Question: which biaxial strain in the (100) plane gives Ti8Si5Ge3 (C2/m) a mean nearest-neighbour distance of 2.5777 Å, within 0.0020 Å? It is answered by runs with PBE in Quantum ESPRESSO. Runs can be done only at -3, -2, -1 and 0 %.

Starting at 0 %, the result is 2.6248 Å.

Known from physics: stretching a crystal usually moves its atoms apart. With the current value too high, the search moves to -1 % and obtains 2.6095 Å.

A straight line through the last two runs reaches the target at about -3.1 %. The nearest available setting is -3 %, which gives 2.5777 Å.

That result is close enough to the target of 2.5777 Å, and the search stops after three runs.